This search asks which of 10 crystals that contain copper reaches an effective electron mass of 0.357 mₑ, with a tolerance of 0.020 mₑ. The calculations use r2SCAN in the unnamed plane-wave code and treat the candidates one by one.

For each candidate we also know the band gap from previous calculations. These values are collected in the following table.

| candidate | band gap (eV) |
|---|---|
| LiCuS (P-42m) | 1.099 |
| LuCuO2 (R-3m) | 2.750 |
| ZnCuAgSiTe4 (I-4) | 0.446 |
| TaCuO3 (R-3c) | 0.908 |
| Mg4Cu4AsP3 (P-43m) | 0.868 |
| Y2ScCuAg2O6 (C2) | 2.558 |
| ZrZnCu2Se4 (I-42m) | 0.999 |
| CuAg2SeC3S2N3 (Cm) | 2.254 |
| Na12CuAgAu2O8 (Amm2) | 1.796 |
| Ga2CuAgTeSe3 (P1) | 0.584 |

Earlier results for crystals that contain copper show that those with a larger band gap mostly have a larger effective electron mass as well, and we can use this to guide our choice.

For CuAg2SeC3S2N3, the first candidate, the result is 0.542 mₑ. The result is too high. Following our rule, we turn to Na12CuAgAu2O8, which has a smaller band gap of 1.796 eV, and obtain 1.274 mₑ. With Na12CuAgAu2O8, the value went the wrong way, so the band gap cannot be the only thing that counts. The search goes on. To bring the value down toward the target, we pick a crystal with a smaller band gap, namely ZnCuAgSiTe4 with 0.446 eV. It yields 0.083 mₑ. Estimate by straight line: band gap ≈ 0.757 eV. Next Mg4Cu4AsP3 (0.868 eV): 0.367 mₑ. This crystal therefore meets the target of 0.357 mₑ within the tolerance, and the search stops after four runs.